ScAlO3 (Pnma): transverse strain as controlled by strain along [001] under uniaxial stress

Using PBEsol in VASP, the strain along [001] under uniaxial stress was adjusted from run to run to bring the transverse strain of ScAlO3 (Pnma) to 0.86 %, within 0.08 %. The available settings are limited to -3, -1.5, +1.5 and +3 %.

A first calculation at −1.5 % returns 0.41 %. The value so far is too low. Since a crystal that is stretched in one direction usually shrinks across it, the next run used −3 %, which gave 0.86 %. The result falls within the tolerance, which completes the search.